**Finding the biaxial strain in the (0001) plane at which Si (R-3) reaches a given volume per atom**

At which biaxial strain in the (0001) plane does the volume per atom of Si (R-3) reach 18.80 Å³, within 0.03 Å³? Calculations with SevenNet-0 in SevenNet 0.13.0 answer this. The calculations are limited to -1, -0.5, 0, +0.5 and +1 %.

At 0 %, the starting value is 18.21 Å³. The current value is too low. Stretching a crystal usually gives it more volume, so +1 % is the next choice, and it gives 18.82 Å³. That matches 18.80 Å³ within tolerance, so the search stops here, after two runs.